# AgGaS2 (I-42d): pressure required for a specified minimum direct gap

Calculations with PBEsol in the unnamed code are used to find the pressure at which AgGaS2 (I-42d) has a minimum direct gap of 1.013 eV, within 0.008 eV. Calculations can be performed at 0, 1, 2 and 4 GPa only.

The initial run is made at 1 GPa and gives 0.972 eV. With one result too low and no direction known, the next run goes to 0 GPa. It gives 0.928 eV.

Drawing a straight line through the last two results puts the target near 1.9 GPa. The next run uses 2 GPa and gives 1.013 eV. The target of 1.013 eV is met within the tolerance after three runs.